**Selection of crystals that contain germanium by mean nearest-neighbour distance**

Calculations with PBEsol in the unnamed plane-wave code are made, one candidate after another, to find which of 12 crystals that contain germanium reaches a mean nearest-neighbour distance of 2.3797 Å within 0.0300 Å.

Each candidate is listed below with its mean atomic mass, a quantity already known:

```
candidate	structure	mean atomic mass (u)
GeSn3O8	P312	46
Ni4Pt4Ge3Sn5	Pm	114
Ni2Pt2SiGe	Cm	101
Ti2Pd3MoGe3	Amm2	81
Si12Ge3Sn	Cm	42
NbNiGe	P6_3mc	75
W4SiGe7	Imm2	106
TaWGe	P3m1	146
Fe6Ge2C	P-62m	55
Zn2SiGeP4	I-4	44
ZrGeO4	I4_1/a	38
ZnGeO2	R-3m	43
```

Within crystals that contain germanium, earlier calculations show that a larger mean nearest-neighbour distance mostly accompanies a higher mean atomic mass. Candidates are chosen with this in mind. Ni4Pt4Ge3Sn5 is calculated first and gives 2.5283 Å. The value lies above the target. The search therefore turns to Ni2Pt2SiGe, whose mean atomic mass of 101 u is lower, and obtains 2.3641 Å. Its value lies within the tolerance, and this crystal is accordingly the one that was sought. The search required two runs.